This entry records a search for the pressure at which In8Te6SeS (Cmm2) has a density of 6.225 g/cm³, to within 0.040 g/cm³. All runs use PBE in VASP. The accessible settings are limited to 0, 1, 2 and 3 GPa, and the answer is therefore confined to these values.

The series began at 3 GPa, with a result of 6.512 g/cm³.

It is known that pressure raises the density. As the present value is too high, the search moved to 1 GPa, which gave 6.004 g/cm³.

The last two results, joined by a straight line, indicate roughly 1.9 GPa. At 2 GPa, the closest setting, the result was 6.234 g/cm³.

This result falls within the accepted tolerance around the target of 6.225 g/cm³. No further setting was tested.